# Search for a target volume per atom among crystals of three elements

A crystal with a volume per atom of 11.09 Å³ within 0.90 Å³ is sought among 13 crystals of three elements. The calculations, performed one candidate at a time, employ PBE in VASP.

The following table gives the known mean atomic mass for all candidates.

```
candidate	structure	mean atomic mass (u)
ZrHfSi3	Cc	70.79
VInC2	P3m1	47.45
ScAl3N4	Cm	22.74
Sr2CdHg	Heusler	122.06
Zr9Cr4Ni	P6_3/mmc	77.69
LuCoSi	Pnma	87.33
Cs4PbCl6	R-3c	86.50
FeHSe2	Pnnm	53.70
Cd5SeS4	C2/m	76.93
GaAlSb2	C2/m	85.06
BaMn9As5	P6_3/mmc	67.09
Al3In4P7	R3m	54.07
ZrTi3O8	Cmmm	30.23
```

The choice of the next candidate is informed by earlier results for crystals of three elements, in which the volume per atom tends to be larger where the mean atomic mass is higher.

Calculation of the volume per atom of Sr2CdHg, the first candidate, gives 33.04 Å³. The value lies above the target. The next candidate, FeHSe2, has a lower mean atomic mass of 53.70 u and gives 14.32 Å³. A straight line through the last two results places the target at a mean atomic mass of about 41.90 u. Among the remaining candidates, VInC2 (47.45 u) comes closest and gives 14.04 Å³. With the result too high, ZrTi3O8 is selected for its lower mean atomic mass (30.23 u). Its calculated value is 11.27 Å³. This identifies the crystal sought, and no further candidates need to be examined.